We want the minimum direct gap of TiSiC2 (P3m1) at 0.647 eV, within 0.007 eV. Calculations with PBEsol in Quantum ESPRESSO 7.5 tell us which biaxial strain in the (0001) plane achieves this. We treat the settings as a discrete list: -0.8, 0, +0.8 and +1.6 %. A run at any value outside this list is not possible.

The first run, at 0 %, gives 0.700 eV. The value lies above the target. A single run gives no direction, so we add a second run at +1.6 %, which gives 0.790 eV. We fit a straight line to the last two runs and read off about −0.94 %. The run at −0.8 %, nearest to that, gives 0.643 eV. This hits the target. The answer is −0.8 %, with 0.643 eV.